## Search among crystals that contain indium for a crystal with a prescribed effective electron mass

The search concerned 12 crystals that contain indium. An effective electron mass of 0.71 mₑ, with a tolerance of 0.02 mₑ, was to be found, and the candidates were calculated one at a time at the r2SCAN level with GPAW.

The table below gives the minimum direct gap of each candidate, as obtained in earlier calculations.

| candidate | structure | minimum direct gap (eV) |
|---|---|---|
| Ti2InAgO6 | I-42m | 2.005 |
| ScInBi2O6 | R3 | 3.624 |
| YScIn2N4 | Cm | 1.719 |
| Sc4InN5 | I4/m | 1.843 |
| Na2InAgF6 | Fm-3m | 1.403 |
| ScAlIn2O6 | R3 | 3.229 |
| In2Ge2O7 | C2/m | 2.706 |
| In6AsP5 | C222 | 0.864 |
| In4AsP3 | Cm | 0.796 |
| GaInCdSe4 | P222 | 1.329 |
| ScIn2N3 | P3m1 | 0.986 |
| Sc5AlInN7 | Cm | 1.522 |

For crystals that contain indium, it was found earlier that the effective electron mass is mostly larger where the minimum direct gap is larger. This trend is used in selecting candidates.

Ti2InAgO6 was calculated first, yielding an effective electron mass of 0.40 mₑ. The value falls short of the target. Accordingly, ScAlIn2O6, whose minimum direct gap is larger at 3.229 eV, was calculated next and yielded 0.34 mₑ. For ScAlIn2O6, the deviation from the target increased, in contradiction to the rule of thumb. Factors other than the minimum direct gap must contribute, and further candidates were considered. Since the last result was too low, a candidate with a larger minimum direct gap was taken. For ScInBi2O6 (3.624 eV), 0.71 mₑ was obtained. This crystal is therefore the one that was sought, and the search is ended.